## Finding the pressure at which Cu (fcc) reaches a target mean nearest-neighbour distance

The question here is at which pressure the mean nearest-neighbour distance of Cu (fcc) reaches 2.5081 Å, within 0.0040 Å. Calculations with PBE in VASP are used to answer it. Within this work, runs are possible at 0, 4, 8, 12 and 16 GPa and at no other settings.

Starting at 0 GPa, the calculation gives 2.5685 Å. It is known that pressure usually brings the atoms closer together. With the present value too high, the next run therefore uses 8 GPa, which yields 2.5254 Å.

According to a linear estimate from the last two runs, the target lies near 11.2 GPa. The closest available setting, 12 GPa, gives 2.5074 Å. Since this result is close enough to the target of 2.5081 Å, the search ends.

The table below lists all runs described above, in the order in which they were carried out.

```
pressure (GPa)  mean nearest-neighbour distance (Å)
0                                            2.5685
8                                            2.5254
12                                           2.5074
```